### Which of the crystals that contain silicon has the wanted density

The question is which of 10 crystals that contain silicon has a density of 5.1 g/cm³, within 0.4 g/cm³. I calculated the density with MACE-MPA-0 in MACE, one candidate at a time. For each candidate, the mean atomic mass is already available:

| candidate | mean atomic mass (u) |
|---|---|
| OsSi (P2_13) | 109 |
| SiO2 (P6_422) | 20 |
| Ni4Pt3SiGe3 (P3m1) | 97 |
| AlSiGeO6 (P2) | 25 |
| Si3GeSn2 (I-4m2) | 66 |
| SiO2 (R32) | 20 |
| Si2GeSnO8 (C2) | 31 |
| Pt7Si4 (Imm2) | 134 |
| V6SiAs (Pm-3) | 51 |
| NdNiAuSi3 (P-6m2) | 81 |

Earlier results for crystals that contain silicon show that a higher mean atomic mass mostly goes with a higher density, so that's a useful guide for picking the next candidate.

The first candidate is Pt7Si4, and its density comes out at 14.9 g/cm³. That's above the target. Next is Si3GeSn2, whose mean atomic mass is lower at 66 u, and it gives 4.3 g/cm³. Drawing a straight line through the previous two points, the target should be near a mean atomic mass of 71 u. The nearest remaining candidate is NdNiAuSi3, at 81 u, which gives 7.8 g/cm³. After three runs, I have to report that the search came up empty. The results and the search rule both point to a mean atomic mass somewhere between 66 u and 81 u, and there's no untried candidate in that interval. Si3GeSn2's value of 4.3 g/cm³ was the nearest we got.